### Which of the crystals of three elements has the wanted minimum direct gap

Calculations in Quantum ESPRESSO 7.5 with PBE+D2 give the minimum direct gap of one candidate at a time. The search covers 10 crystals of three elements. The target is 1.71 eV, within 0.06 eV. Structure relaxation was done separately, with PBE+D3(BJ).

Known beforehand is the mean atomic mass of each candidate:

```
candidate        mean atomic mass (u)
AlB3N4 (P-6m2)                     14
Al2SeS (P2_1/m)                    41
GaInS2 (R3m)                       62
In4Se3S (P3m1)                     91
MgSnO2 (P4mm)                      44
AlBN2 (P-6m2)                      16
ZrBrN (Pmmn)                       62
Al4Se3S (P3m1)                     47
AlB3N4 (Imm2)                      14
GaAlN2 (P-6m2)                     31
```

Among crystals of three elements, a higher mean atomic mass mostly goes with a smaller minimum direct gap. Earlier results show this. We use it to pick the next candidate. The search begins with GaInS2. It gives 0.93 eV. That is too low. So a crystal with a lower mean atomic mass comes next: Al2SeS, whose mean atomic mass is 41 u. It gives 1.69 eV. It meets the tolerance. This crystal is the answer, found after two runs.